### A survey of crystals that contain gallium in pursuit of a target formation energy

One at a time, 10 crystals that contain gallium are examined with PBEsol in the unnamed code to find a crystal whose formation energy comes to -1.19 eV/atom, within 0.04 eV/atom.

For each candidate, the volume per atom is already known from previous calculations:

\begin{tabular}{lr}
\hline
candidate & volume per atom (Å³) \\
\hline
Ba4AlGa3Si4H4 (P3m1) & 20.0 \\
AlGa2As3 (P3m1) & 22.7 \\
HfTiGa2As2 (C2) & 16.5 \\
AlGaAg2S4 (I-4) & 20.8 \\
AlGa2SbP2 (Imm2) & 22.8 \\
GaAgO2 (I-42d) & 13.4 \\
GaIn7Sb7P (Cm) & 32.5 \\
Al2GaInSbN3 (P1) & 15.5 \\
AlGaInSb2P (C222\_1) & 27.4 \\
Ga3InO6 (Cm) & 11.6 \\
\hline
\end{tabular}

The choice of candidates is guided by a trend seen in earlier results for crystals that contain gallium, in which a larger volume per atom is mostly accompanied by a higher formation energy.

Calculated first, HfTiGa2As2 has a formation energy of -0.59 eV/atom.

The last result lies above the target, which points to a crystal with a smaller volume per atom. Ga3InO6, at 11.6 Å³, produces -1.77 eV/atom.

The target should lie near a volume per atom of 14.0 Å³, by a straight line through the last two results. GaAgO2 has 13.4 Å³, the nearest value left. The calculation gives -1.17 eV/atom.

This is the crystal the search was meant to find, and it took three runs to reach it.